### Screening crystals that contain barium for a set value of formation energy

Goal: find which of 11 crystals that contain barium has a formation energy of -2.141 eV/atom, within 0.100 eV/atom. Candidates are calculated one at a time with vdW-DF-C09 in SIESTA. The table lists the volume per atom of each candidate as obtained in earlier calculations.

| candidate | structure | volume per atom (Å³) |
|---|---|---|
| BaZrAl4Ge4 | P2/m | 21.636 |
| Ba2BiSbO6 | R-3 | 15.900 |
| BaNbO3 | cubic perovskite | 13.611 |
| Ba2TaAlO6 | Fm-3m | 12.636 |
| BaBiO3 | R-3 | 16.755 |
| Ba3Al2In2 | Immm | 35.321 |
| Ba2SrSn3O9 | Cmmm | 14.189 |
| BaSrCl2F2 | R-3m | 23.889 |
| BaNa2SiS4 | I-42m | 24.097 |
| Ba2HfPbO6 | P4/mmm | 15.221 |
| BaMnIrAs2 | I-4m2 | 20.570 |

Earlier results show that for crystals that contain barium the volume per atom and the formation energy mostly rise together: a larger volume per atom, a higher formation energy. The choice follows this rule. Ba2HfPbO6 comes first and gives -2.831 eV/atom. Too low. We move to a larger volume per atom and take BaMnIrAs2 (20.570 Å³), which gives -0.598 eV/atom. A straight line through the last two results meets the target at a volume per atom of about 16.874 Å³, so we calculate BaBiO3, the nearest remaining at 16.755 Å³, and get -2.141 eV/atom. This crystal fits the target within tolerance, so the search stops here.